Matching a set width of the top valence band across crystals that contain zinc

The question is which of 16 crystals that contain zinc has a width of the top valence band of 1.64 eV, within 0.10 eV. The width of the top valence band is calculated for one candidate at a time with PBEsol in the unnamed code.

The following table shows the shortest interatomic distance for each candidate. The values come from earlier calculations.

```
candidate         structure  shortest distance (Å)
ZnS                     R3m                   2.32
ZnSiP2         chalcopyrite                   2.25
BaZnBO3F                P-6                   1.38
KZnF3      cubic perovskite                   2.03
ZnSe            zinc blende                   2.44
TiZnO3                  R-3                   1.87
ZnS             zinc blende                   2.32
ZnO                wurtzite                   1.97
Zn3In2O6                R3m                   1.93
ZnSnO3                  R3c                   1.99
Zn2SnO4              spinel                   1.98
ZnSnN2               Pna2_1                   2.04
ZnGeP2         chalcopyrite                   2.33
ZnTe            zinc blende                   2.63
ZnCu2GeS4               I-4                   2.26
InGaZnO4                R3m                   1.91
```

The choice of candidate follows a rule for crystals that contain zinc. In earlier results, a larger shortest interatomic distance mostly came with a larger width of the top valence band.

The search starts with Zn2SnO4. The result is 0.27 eV.

The value is too low. The search moves to a larger shortest interatomic distance. For ZnSe, with 2.44 Å, the result is 2.79 eV.

If the last two results are joined by a straight line, the target corresponds to a shortest interatomic distance of roughly 2.23 Å. Among those not yet calculated, ZnSiP2 (2.25 Å) is nearest, and the result is 1.30 eV.

A result that is too low calls for a larger shortest interatomic distance. The candidate ZnS (R3m) has 2.32 Å. It yields 1.67 eV.

This is the crystal sought. The search stops after four runs.